**Determination of the biaxial strain in the (001) plane that gives Al5Ga2InN8 (P-42m) a prescribed volume per atom**

For Al5Ga2InN8 (P-42m), the biaxial strain in the (001) plane is sought at which the volume per atom equals 11.436 Å³, within 0.010 Å³. Calculations with PBE, carried out in VASP, provide the answer. The available settings are restricted to -1.5, -1, -0.5 and 0 %, and no intermediate values can be computed.

At -1 %, the starting point, the result is 11.403 Å³. The next run uses -0.5 % and gives 11.458 Å³. This setting was chosen because the value so far was too low, and stretching a crystal usually gives it more volume. The target of 11.436 Å³ lies between the results for the neighbouring settings -1 % and -0.5 %, but neither result is within the tolerance. The closer of the two is -0.5 %, with 11.458 Å³. A straight line between the two results reaches the target at about -0.70 %.